**On the biaxial strain in the (010) plane required for a given mean nearest-neighbour distance in W3MoSe8 (Imm2)**

Using VASP and PBE+D3(BJ), a series of runs was performed on W3MoSe8 (Imm2) to locate the biaxial strain in the (010) plane at which its mean nearest-neighbour distance equals 2.5395 Å within 0.0010 Å. Calculations are available only at -2, -1, 0, +1 and +2 %.

Starting at 0 %, the calculation returns 2.5335 Å. So far the value is too low. It is known that stretching a crystal usually moves its atoms apart. The search therefore continues with +1 %, and the result is 2.5396 Å. As this lies within the tolerance around the target value, 2.5395 Å, the search stops here after two runs.